Searching films with (100) faces that contain sulfur for a given ionisation energy

Among 11 films with (100) faces that contain sulfur, one is sought whose ionisation energy is 5.00 eV, within 0.07 eV. Each candidate is calculated in turn, using r2SCAN in VASP. The geometry of each crystal was relaxed beforehand, using PBEsol.

Earlier calculations give the band gap for every candidate. They are listed below.

| candidate | crystal structure | film | band gap (eV) |
|---|---|---|---|
| Sn2SeS(100) | Pmn2_1 | 6.2 Å | 0.75 |
| CuAgS(100) | Cmcm | 7.8 Å | 1.73 |
| MgHg2Te2S(100) | Imm2 | 8.9 Å | 0.89 |
| Cd2HgSe2S(100) | Imm2 | 6.4 Å | 1.51 |
| Pb3Te2S(100) | I4/mmm | 8.9 Å | 0.92 |
| Hf2Ti2SO7(100) | – | 8 Å, S at the surface | 3.28 |
| Y3P3S2O10(100) | – | 10 Å, S at the surface | 3.28 |
| SnPb2S3(100) | Immm | 8.3 Å | 1.25 |
| Sc2GeS4(100) | I-4m2 | 7.8 Å | 0.81 |
| Mg3Se2S(100) | I-4m2 | 4.1 Å | 3.75 |
| Pb2SeS(100) | P4/nmm | 4.3 Å | 1.92 |

For films with (100) faces that contain sulfur, a larger band gap mostly goes with a higher ionisation energy. The search uses this as a guide.

1. The search begins with Mg3Se2S(100), which gives 6.40 eV.
2. This lies above the target. A crystal with a smaller band gap is tried next: Pb2SeS(100), at 1.92 eV. The result is 4.99 eV.

So this crystal meets the target of 5.00 eV. The search stops.